Which of 12 crystals of three elements has a minimum direct gap of 4.518 eV, within 0.060 eV? I calculate the minimum direct gap one candidate at a time with HSE06 in VASP 6.6.1. Structures had been relaxed with PBE+D3(BJ) prior to these runs. Below, I list the known mean atomic mass of every candidate.

| candidate | structure | mean atomic mass (u) |
|---|---|---|
| InB5N6 | P-62m | 21.1 |
| ZrTiI8 | P2 | 115.4 |
| Sn4Se3S5 | P3m1 | 72.7 |
| Pt2SnS6 | P-3m1 | 77.9 |
| PtSnS4 | P2/m | 73.7 |
| WMoSe4 | Pmma | 99.3 |
| Ga3InS4 | P3m1 | 56.5 |
| W3MoTe8 | Pmm2 | 139.0 |
| ZrTiI8 | C2 | 115.4 |
| WMoS4 | P-3m1 | 68.0 |
| Al2SeS | P6_3mc | 41.2 |
| GaInS2 | P3m1 | 62.2 |

Within crystals of three elements, earlier results link a higher mean atomic mass to a smaller minimum direct gap in most cases. I let this steer the search. First, ZrTiI8 (P2): 2.031 eV. That is too low, so I turn to a crystal with a lower mean atomic mass: Al2SeS, at 41.2 u. It gives 3.135 eV. Too low. I pick InB5N6, with a lower mean atomic mass of 21.1 u, and get 4.527 eV. InB5N6 meets the target with 4.527 eV, after three runs.